Target: formation energy of -0.2546 eV/atom, tolerance 0.0200 eV/atom, among 12 crystals that contain tungsten. Formation energy is computed per candidate, using PET-OMAD-S in UPET. Earlier calculations supply volume per atom for all candidates, listed below.

| candidate | structure | volume per atom (Å³) |
|---|---|---|
| Nb3Zn4W3 | Amm2 | 15.148 |
| TaWMoAs3 | P-6m2 | 16.202 |
| TaW | P4/nmm | 16.617 |
| TaWMo2 | Heusler | 15.874 |
| ZrAlWC | P-6m2 | 14.659 |
| WMo5N6 | P-3m1 | 9.815 |
| HfTaWC3 | Imm2 | 11.046 |
| TaW2 | Fmmm | 16.264 |
| ZrTaW2N4 | R-3m | 10.485 |
| NbW3 | P4/mmm | 16.098 |
| Ta3W2C5 | I4/mmm | 10.682 |
| ZrTaW2Si8 | C222 | 14.207 |

The choice follows a trend seen before in crystals that contain tungsten. A larger volume per atom there mostly means a higher formation energy.

HfTaWC3 is run first and gives -0.5415 eV/atom. Result too low. Next candidate ZrTaW2Si8, volume per atom 14.207 Å³, larger than before. Result -0.4588 eV/atom. The result is below target, so TaWMoAs3, with a larger volume per atom of 16.202 Å³, is next. It gives -0.2566 eV/atom. This crystal meets the target within tolerance. The search stops here.